Calculations with PBE (CP2K) were used to establish which biaxial strain in the (11-20) plane brings the mean nearest-neighbour distance of VInC2 (R3m) to 1.9789 Å, with a tolerance of 0.0010 Å. Runs are restricted to 0, +1.5, +3 and +4.5 %.

A value of 1.9640 Å is obtained in the first run, at 0 %. Because stretching a crystal usually moves its atoms apart, a result that is too low points to +1.5 % as the next setting. That run gives 1.9709 Å. The linear estimate based on the last two runs is about +3.2 %. Running at the nearest available setting, +3 %, yields 1.9786 Å. This lies within the tolerance, so the search ends here.